Calculations with MEAM in LAMMPS determine the strain along [001] under uniaxial stress that brings the density of TiN (rock salt) to 5.45 g/cm³ within 0.01 g/cm³. Of all settings, only -2, -1, 0, +1 and +2 % can be used for runs.

First run at 0 % gives 5.38 g/cm³. The result is too low, and stretching a crystal usually lowers its density. The search therefore continues with -2 %, giving 5.45 g/cm³. The search is complete after two runs, as this result lies within tolerance.